The question is at which strain along [001] under uniaxial stress the density of ScInN2 (P4/mmm) reaches 6.377 g/cm³, within 0.005 g/cm³. I answer it with PBE+D3(BJ)-ATM calculations in the unnamed plane-wave code. The available runs cover 0, +1, +2 and +3 %, with nothing in between.

Starting at +1 %, I get a value of 6.441 g/cm³. So far the value comes out too high. I choose +2 % next because stretching a crystal usually lowers its density, and it gives 6.409 g/cm³. Drawing a straight line through the last two results, I expect the target near +3.0 %. I run the nearest available setting, +3 %, and get 6.377 g/cm³. It falls within the tolerance, which ends the search after three runs.